Among 11 crystals with the hcp structure, we look for a density of states near the Fermi level of 0.84 states/eV per atom, to within 0.05 states/eV per atom, running optB88-vdW in VASP 6.6.1 for one candidate after another.

Known values of the volume per atom, from earlier calculations, for each candidate:

<table>
<tr><th>candidate</th><th>volume per atom (Å³)</th></tr>
<tr><td>Be</td><td>7.9</td></tr>
<tr><td>Pt</td><td>15.9</td></tr>
<tr><td>Ta</td><td>18.6</td></tr>
<tr><td>Ir</td><td>14.7</td></tr>
<tr><td>Zr</td><td>23.1</td></tr>
<tr><td>Re</td><td>15.0</td></tr>
<tr><td>Nb</td><td>18.8</td></tr>
<tr><td>Os</td><td>14.4</td></tr>
<tr><td>Lu</td><td>28.1</td></tr>
<tr><td>Cu</td><td>12.0</td></tr>
<tr><td>Hf</td><td>22.1</td></tr>
</table>

The choice is guided by earlier results for crystals with the hcp structure: where the volume per atom is larger, the density of states near the Fermi level is mostly higher too.

First up: Be, with a density of states near the Fermi level of 0.06 states/eV per atom. Below target, so the search moves to a larger volume per atom: Pt at 15.9 Å³ gives 1.98 states/eV per atom. Linear estimate: a volume per atom near 11.1 Å³. The closest remaining candidate is Cu at 12.0 Å³, which yields 0.32 states/eV per atom. From the last two results, a straight line points to a volume per atom near 13.2 Å³. Running Os, at 14.4 Å³, gives 0.63 states/eV per atom. Drawing a straight line through the last two points suggests a volume per atom of roughly 16.0 Å³, so Re (15.0 Å³) is next. It gives 0.83 states/eV per atom. With a result matching 0.84 states/eV per atom, this crystal is the one looked for. It took five runs.